### Pressure required for a target band gap in KLiI2O8 (R-3m)

For KLiI2O8 (R-3m), runs with HSE06@PBE in GPAW were used to locate the pressure that gives a band gap of 3.82 eV ± 0.02 eV. All calculations start from structures previously relaxed with PBEsol. The search is restricted to the computed settings, namely 0, 2.5, 5 and 7.5 GPa.

A first calculation at 2.5 GPa gives 4.03 eV. The value is too high, and a single point does not indicate the direction of change. A second run at 0 GPa gives 4.19 eV. From the last two points, a linear estimate puts the target at roughly 5.8 GPa. The nearest setting is 5 GPa, where the result is 3.91 eV. A straight line through the last two runs reaches the target at about 6.6 GPa. The nearest available setting is 7.5 GPa, which gives 3.83 eV. This is within the tolerance, and the search ends here.